Matching a prescribed shear modulus within a set of crystals of space group P2_1/m

Which of 9 crystals of space group P2_1/m has a shear modulus of 80.6 GPa, within 2.0 GPa? We calculate shear modulus for one candidate at a time, at the PET-OMAD-S level with UPET. From earlier calculations, the formation energy of every candidate is already known and is given in the following table.

```
candidate  formation energy (eV/atom)
Nb4CN                         -0.7522
In6Te7                        -0.2547
Al6Se7                        -0.6518
Ge2SnN4                       -0.0331
TaNbSe3                       -0.8556
Cu2AgSn                        0.0130
TaNb                          -0.0006
Ti2SiC                        -0.8012
Pt2SiGe                       -0.6254
```

Earlier results for crystals of space group P2_1/m indicate that those with a higher formation energy mostly have a lower shear modulus, which is used to guide the search.

The calculation for In6Te7 comes first and returns 13.2 GPa.

A lower formation energy is needed, and Ti2SiC (-0.8012 eV/atom) is calculated next, returning 94.1 GPa.

Following a straight line through the last two results points to a formation energy of roughly -0.7100 eV/atom. The nearest candidate, Nb4CN with -0.7522 eV/atom, gives 64.5 GPa.

Combining the completed calculations with the search criterion places the formation energy of the sought crystal between -0.8012 eV/atom and -0.7522 eV/atom. None of the untested candidates lies within this window. Among the crystals computed so far, Ti2SiC came closest, with 94.1 GPa.